## Finding a crystal with a chosen Young's modulus among crystals that contain manganese

Using MACE-MPA-0 in MACE, we work through 15 crystals that contain manganese, one at a time, in search of a Young's modulus of 254.86 GPa within 7.00 GPa. For each candidate, the volume per atom is already known from earlier calculations:

\begin{tabular}{lr}
\hline
candidate & volume per atom (Å³) \\
\hline
Mn3Cu3Sn2 (P-3m1) & 14.64 \\
MnCd2Cu (P4/mmm) & 17.19 \\
Mn3Ga2Co6Sn (P-3m1) & 12.39 \\
MnNiPt (P3m1) & 13.78 \\
Mn2Cu4SiGeS8 (Pm) & 19.08 \\
MnCo2B (Pnma) & 9.65 \\
Ba2MnCoO6 (P4/mmm) & 13.12 \\
MnFeB2 (P2\_1/m) & 7.80 \\
MnFe2CoPd8 (Pmm2) & 14.63 \\
MgMn3F8 (Immm) & 13.41 \\
TiMnFe4 (P-6m2) & 12.22 \\
Mn2Co3Pd3 (P-4m2) & 13.48 \\
TiMnS4 (P2\_1/c) & 16.25 \\
Mn3GaCo4 (I4/mmm) & 11.97 \\
Mn5ZnIr2 (Amm2) & 12.89 \\
\hline
\end{tabular}

Among crystals that contain manganese, a larger volume per atom mostly goes with a lower Young's modulus, according to earlier results. The search uses this to pick the next candidate.

1. The first candidate is MnFe2CoPd8, and its Young's modulus comes out as 190.09 GPa.
2. This is too low, so we turn to a crystal with a smaller volume per atom: Mn5ZnIr2, with 12.89 Å³, which gives 167.66 GPa.
3. The result for Mn5ZnIr2 moves away from the target, against the rule of thumb, so the volume per atom does not decide the matter on its own. We continue with MnCo2B, whose volume per atom is smaller at 9.65 Å³, because the last result is too low. This yields 248.62 GPa.

MnCo2B meets the target with 248.62 GPa, after three runs.